### Determination of the biaxial strain in the (001) plane at which BaHf2PbO6 (P4/mmm) attains a specified band gap

Calculations with r2SCAN+SOC, carried out in the unnamed plane-wave code, were used to determine the biaxial strain in the (001) plane at which the band gap of BaHf2PbO6 (P4/mmm) equals 3.08 eV within 0.01 eV. Results exist for the settings -2.4, -1.6, -0.8 and 0 % only. Intermediate settings were not computed.

A first calculation at 0 % gives 3.14 eV. A value that is too high at the outermost setting leaves only one direction open. This was the outcome of the first run, and the search continued with −0.8 %, which gave 3.11 eV.

A linear estimate from the last two results places the target near −1.60 %. The closest setting, −1.6 %, gives 3.08 eV. The search is complete. The setting −1.6 % gives 3.08 eV, within the tolerance.